Sought is a crystal among 16 crystals that contain hafnium whose density is 13.4 g/cm³ (within 0.3 g/cm³). Candidates are calculated one after the other with SCAN, using VASP 6.6.1. Already available for all candidates is the mean atomic mass, as listed below.

| candidate | structure | mean atomic mass (u) |
|---|---|---|
| HfNbPb2O6 | Fm-3m | 78.18 |
| Hf2CN | P4/mmm | 95.75 |
| ZrHfNi2Sn2 | R3m | 104.09 |
| HfVSi2 | Pmmm | 71.40 |
| HfSnO4 | Cmmm | 60.20 |
| HfTi | P-6m2 | 113.18 |
| HfTiPb2O6 | Fm-3m | 73.68 |
| HfTiGe2O8 | P-1 | 41.63 |
| HfSnPb2O6 | Fm-3m | 80.76 |
| ZrHf5C3N3 | Cm | 88.48 |
| HfSi2 | Cmcm | 78.22 |
| BaSrZrHfO6 | P2/m | 59.07 |
| HfO2 | Pca2_1 | 70.16 |
| BaSrHfPbO6 | F-43m | 70.66 |
| HfPd | CsCl type | 142.46 |
| HfCo2Si2 | I4/mmm | 70.51 |

For crystals that contain hafnium, earlier results indicate that the density is mostly higher when the mean atomic mass is higher. This trend was applied when selecting candidates.

A first calculation for HfVSi2 yields 7.9 g/cm³. The result is below the target. HfPd, whose mean atomic mass is higher (142.46 u), is calculated next, and 13.4 g/cm³ is obtained. The search ends with HfPd, where 13.4 g/cm³ is found, after two runs in all.